For Hf2Sn2Pb3C3 (R3m), the question was at which pressure its lattice parameter a would equal 3.377 Å, within 0.004 Å. It was answered with LDA calculations run in the unnamed code. Runs were possible only at 0, 2, 4 and 6 GPa.

The search began at 4 GPa, which gave 3.402 Å. The last value was too high. The next setting, 6 GPa, was taken from the side indicated by the fact that pressure usually shortens the lattice parameters, and the run gave 3.379 Å. That value was close enough to 3.377 Å, and the search stopped there, having taken two runs.